Which of 9 crystals that contain sulfur has a band gap of 2.2 eV, within 0.1 eV? We compute the band gap one candidate at a time with RPBE+D3 in GPAW. Relaxation of the structures was done earlier with PBE.

Each candidate with its known mean atomic mass:

```
candidate         mean atomic mass (u)
AlGa3S6 (Cm)                      42.9
ZnS (wurtzite)                    48.7
MgZn5S6 (Cm)                      45.3
CdS (wurtzite)                    72.2
MgS (wurtzite)                    28.2
AuSbS2 (C2/m)                     95.7
MgZnSeS (P3m1)                    50.2
Al2S3 (P6_1)                      30.0
Al4SbPS3 (P-6m2)                  39.6
```

Earlier results for crystals that contain sulfur show that those with a higher mean atomic mass mostly have a smaller band gap, which guides the choice.

The first candidate is MgS, with a band gap of 3.5 eV. Too high. Next is MgZnSeS, with the higher mean atomic mass of 50.2 u, giving 1.8 eV. By a straight line through the last two results, the target lies at a mean atomic mass of about 45.0 u. The closest remaining crystal, MgZn5S6 (45.3 u), gives 2.4 eV. From a straight line through the last two points, the mean atomic mass should be near 46.9 u. We choose ZnS, with 48.7 u, and obtain 2.2 eV. That matches 2.2 eV within tolerance, and this crystal is the one looked for, found after four runs.